### Finding the pressure at which HfTiV4H8 (I-4) reaches the wanted density

At what pressure does HfTiV4H8 (I-4) reach a density of 6.80 g/cm³, to within 0.03 g/cm³? I run PBE calculations in VASP to answer that. I can run the calculations at 0, 4, 8 and 16 GPa and at no other settings.

My first run is at 0 GPa. It gives 6.59 g/cm³.
So far the value comes out too low. I choose 8 GPa next because pressure raises the density, and it gives 6.88 g/cm³.
From the last two runs, a linear estimate gives about 5.8 GPa. The nearest available setting is 4 GPa, and there I get 6.74 g/cm³.
Although 6.80 g/cm³ falls between the results for the neighbouring settings 4 GPa and 8 GPa, neither of them comes within the tolerance, so the search ends without a match. Of the two, 4 GPa comes closest with 6.74 g/cm³, and interpolating linearly between them puts the target near 5.7 GPa.